## Selecting one of the crystals of space group Imm2 by its minimum direct gap

We have 9 crystals of space group Imm2. We want one whose minimum direct gap is 1.838 eV, give or take 0.080 eV. The minimum direct gap comes from mTASK calculations in VASP 6.6.1, one crystal after another. Geometry: relaxed with r2SCAN before the calculations shown here. The table below gives the mean atomic mass of all candidates. These values are known beforehand.

| candidate | mean atomic mass (u) |
|---|---|
| In3Sb2P | 103 |
| Ga3Sb2P | 81 |
| Al3Sb2P | 59 |
| Ga2In3As5 | 86 |
| Ga2SeS2 | 57 |
| In2SeS2 | 75 |
| Al2SeS2 | 39 |
| Zn3TeSeS | 72 |
| Cd3TeSeS | 96 |

Earlier results for crystals of space group Imm2 give a useful rule. A higher mean atomic mass mostly comes with a smaller minimum direct gap. So the mean atomic mass guides the choice.

The search begins with Al2SeS2, which gives 2.849 eV. The result is above the target. Next: a crystal with a higher mean atomic mass, namely Al3Sb2P (59 u). Result: 1.938 eV. Too high. We move to a higher mean atomic mass and pick In2SeS2, whose mean atomic mass is 75 u. This gives 1.849 eV. So the search ends with this crystal, close enough to 1.838 eV.